The aim is to find the biaxial strain in the (0001) plane at which Ge3N4 (P6_3/m) attains a mean nearest-neighbour distance of 1.8272 Å, to within 0.0020 Å. Calculations with PBEsol in the unnamed plane-wave code provide the answer. We restrict the runs to -3.6, -2.4, -1.2 and 0 %, and no intermediate settings are computed.

Starting at 0 %, we find 1.8370 Å. The search now has a value that is too high. Because stretching a crystal usually moves its atoms apart, it turns to -1.2 %, and this run produces 1.8264 Å. The value now falls within the tolerance, which ends the search after two runs.